Here we search for one setting. What biaxial strain in the (110) plane brings the in-plane stress of InP (zinc blende) to -1.37 GPa? We accept any result within 0.30 GPa. The runs use VASP with r2SCAN0. The available settings are -2, -1, +1 and +2 %. No values in between can be computed here.

Our starting point is -2 %. There the value is -3.05 GPa. So far the value is too low. Since more stretching needs more tensile stress, the search moves to +1 %. That run gives 1.47 GPa. Fit a straight line to the last two points. The target falls at roughly -0.9 %. So we run at -1 %, the nearest setting. We get -1.52 GPa. This is within the tolerance, and the search ends. In total we made three runs.